Task: among 12 films with (11-20) faces, find one with an electron affinity of 3.02 eV, within 0.04 eV. Each candidate is calculated in turn with PBEsol+D3(BJ) in GPAW 26.7.0. Before these calculations, the structures were relaxed with r2SCAN. Earlier calculations give the band gap of each candidate. The table lists them.

```
candidate         crystal structure             film  band gap (eV)
MgBeSe2(11-20)                 P3m1            7.8 Å            3.0
InP(11-20)                 wurtzite            8.4 Å            1.5
Ge3Sn(11-20)                   P3m1  8.3 Å, H-capped            1.1
Zn2TeSe(11-20)                 P3m1            8.4 Å            1.9
Al2GaAs2P(11-20)               P3m1            5.9 Å            0.4
InBP2(11-20)                    R3m            7.3 Å            0.6
GaInSbP(11-20)                 P3m1            8.4 Å            1.0
GePb2C(11-20)                   R3m            4.0 Å            0.5
ZnCdSe2(11-20)                 P3m1            8.2 Å            1.7
Al2InP3(11-20)                 P3m1            8.0 Å            1.4
MgHg2S3(11-20)                 P3m1            8.2 Å            1.3
AlInSbP(11-20)                  R3m            4.3 Å            1.7
```

Among films with (11-20) faces, earlier results link band gap and electron affinity. A larger band gap mostly means a smaller electron affinity. We pick candidates on that basis.

1. AlInSbP(11-20) is calculated first. Its electron affinity is 3.54 eV.
2. Above the target. The next candidate, Zn2TeSe(11-20), has a larger band gap of 1.9 eV. It gives 3.66 eV.
3. Zn2TeSe(11-20) went the wrong way, against the rule of thumb. The band gap alone does not decide the result. We continue. With the result too high, a larger band gap was called for, and MgBeSe2(11-20) (3.0 eV) came next, giving 3.03 eV.

This is the crystal we were looking for.